### Searching crystals of space group Pm-3 for a target Debye temperature

This section identifies which of 13 crystals of space group Pm-3 has a Debye temperature of 401 K, within 10 K. We calculated candidates one by one with PET-OMat-S in UPET. The table below lists the mean nearest-neighbour distance of each candidate from earlier calculations.

| candidate | mean nearest-neighbour distance (Å) |
|---|---|
| Ta6GaPb | 2.686 |
| Nb6CoRh | 2.633 |
| V6PtSi | 2.422 |
| CoAgMo6 | 2.497 |
| AlPtMo6 | 2.529 |
| Cr6InSi | 2.212 |
| CoRhMo6 | 2.502 |
| Zr6AlSn | 2.849 |
| Ta6AlNi | 2.632 |
| Hf6AlSn | 2.831 |
| V6CoRh | 2.400 |
| Nb6BiSb | 2.727 |
| Mn6FeNi | 2.277 |

Among crystals of space group Pm-3, a larger mean nearest-neighbour distance mostly goes with a lower Debye temperature, according to earlier results. This trend guided the search.

Cr6InSi was calculated first. It gives 495 K.

The value is too high. The next candidate, V6CoRh, has a larger mean nearest-neighbour distance of 2.400 Å and gives 503 K.

The result for V6CoRh runs against the expected trend. So the mean nearest-neighbour distance does not fully determine the outcome. To lower the result, we chose Ta6AlNi, whose mean nearest-neighbour distance is larger (2.632 Å). This gives 308 K.

A linear estimate places the target near a mean nearest-neighbour distance of 2.521 Å. The closest remaining candidate is AlPtMo6, with 2.529 Å, which gives 386 K.

The linear estimate for the mean nearest-neighbour distance is 2.509 Å. Among those left, CoRhMo6 is closest, at 2.502 Å. Its value is 396 K.

CoRhMo6 meets the target with 396 K, after five runs.